Using r2SCAN in the unnamed code, we seek the pressure for which the lattice parameter a of GaInTe2 (I222) comes to 6.953 Å, allowing a tolerance of 0.005 Å. Only the settings 0, 0.5, 1 and 2 GPa were available for the calculations, and any answer must be drawn from them.

We begin at 0 GPa, which yields 6.990 Å. The value so far was too high. Because pressure usually shortens the lattice parameters, the next run used 1 GPa, which gave 6.938 Å. Drawing a straight line through the last two results places the target near 0.71 GPa. The run at 0.5 GPa, the nearest possible setting, gives 6.963 Å. Between 0.5 GPa and 1 GPa, two neighbouring settings, the result crosses 6.953 Å, but neither value is close enough to count. The best available is 0.5 GPa, which gives 6.963 Å. Interpolating linearly between the two suggests that the target would be met at about 0.70 GPa.